Target: a mean nearest-neighbour distance of 2.723 Å for IrW (Pmma), within 0.002 Å. To get there, the thickness of a film with (001) faces is changed and each run is calculated in VASP with PBE. The available settings are 4.9, 9.7, 14.6 and 19.4 Å, and no others can be run.

First run at 19.4 Å: 2.728 Å. First run used the outermost setting, and the value was too high. That leaves settings on one side only. Next: 9.7 Å, which gives 2.712 Å. The runs at 9.7 Å and 19.4 Å bracket the target. A run at 14.6 Å in between gives 2.723 Å. This meets the target of 2.723 Å. Search ends.

The table gives every run from this search, in order of execution.

```
thickness (Å)  mean nearest-neighbour distance (Å)
19.4                                         2.728
9.7                                          2.712
14.6                                         2.723
```